For NaF (rock salt), we look for the share of F replaced by Br that brings the mean nearest-neighbour distance to 2.617 Å, allowing a deviation of 0.030 Å, and we do so by running PBE calculations in SIESTA. We should keep in mind that runs are possible only at 0, 25, 50, 75 and 100 %.

Starting at 100 %, we obtain 3.023 Å.

The first run was made at one end of the range of settings, and its value came out too high. Only settings on one side of it are left to try, so we turn next to 75 %, which gives 2.917 Å.

By a linear estimate from the last two runs, the target should lie at about 4 %. The run at 0 %, the nearest setting available, gives 2.359 Å.

If we draw a straight line through the last two results, it meets the target at roughly 35 %. We therefore run at 25 %, the closest setting available, and obtain 2.613 Å.

That falls within the tolerance, so no further runs are needed, and the search is complete after four runs.

The following table brings together the runs from the preceding discussion, arranged in the order in which they were done.

| share replaced (%) | mean nearest-neighbour distance (Å) |
|---|---|
| 100 | 3.023 |
| 75 | 2.917 |
| 0 | 2.359 |
| 25 | 2.613 |